Biaxial strain in the (001) plane needed for a given mean nearest-neighbour distance in Cd2HgS3 (I-4m2)

For Cd2HgS3 (I-4m2), the aim is to locate the biaxial strain in the (001) plane at which the mean nearest-neighbour distance equals 2.5508 Å within 0.0008 Å. The runs below were done with PET-OMat-S+D3(BJ) in UPET. Calculations for this entry are available only at -2, -1, 0, +1 and +2 %.

The first run, at 0 %, gives 2.5422 Å. Given that stretching a crystal usually moves its atoms apart, a result that is too low calls for a move toward +2 %. The run there gives 2.5505 Å. This meets the target of 2.5508 Å within the tolerance, and the search is complete.